## Volume per atom of NaGaS2 (I-42d) as a function of share of Na replaced by Li

Goal of this search: a volume per atom of 22.4 Å³ for NaGaS2 (I-42d), with a tolerance of 0.1 Å³. The setting varied is share of Na replaced by Li. Calculations use PET-MAD-S 1.6 in UPET. Only a limited set of settings is available. It consists of 0, 25, 50, 75 and 100 %.

First try: 0 %. This gives 22.8 Å³. The first run used the setting at one end of the range. Its result was too high. Only settings on one side remain, so 25 % comes next. It gives 22.3 Å³. It meets the tolerance. In total the search took two runs.